# A worked example: biaxial strain in the (010) plane and the strain normal to the plane of ZrTi3Si3Ge (Pm)

Our question: at what biaxial strain in the (010) plane does the strain normal to the plane of ZrTi3Si3Ge (Pm) reach 1.2 %, within 0.1 %? We answer it with PBEsol calculations in VASP. Runs are possible at -1.5, -0.75, +0.75 and +1.5 %, and at no other setting.

We begin with a run at -0.75 %. It returns 0.6 %. So far the value is too low. Since a crystal that is stretched in a plane usually gets thinner across it, the search moves to -1.5 %. That run gives 1.1 %. This is close enough to the target of 1.2 %. We stop here.